At which biaxial strain in the (001) plane does BaTiO3 (P4mm) attain a mean nearest-neighbour distance of 2.0833 Å, to within 0.0010 Å? This was determined from PBEsol calculations performed with VASP. Calculations are available only at the following settings: -1, -0.5, 0, +0.5 and +1 %.

The search started at +0.5 % with a result of 2.0951 Å. It is known that stretching a crystal usually moves its atoms apart. As the value so far was too high, the search moved to -0.5 %, where the result was 2.0832 Å.

This agrees with the target of 2.0833 Å within the tolerance, and the search ends after two runs. Interpolated between the runs, exactly 2.0833 Å would be attained at roughly -0.492 %.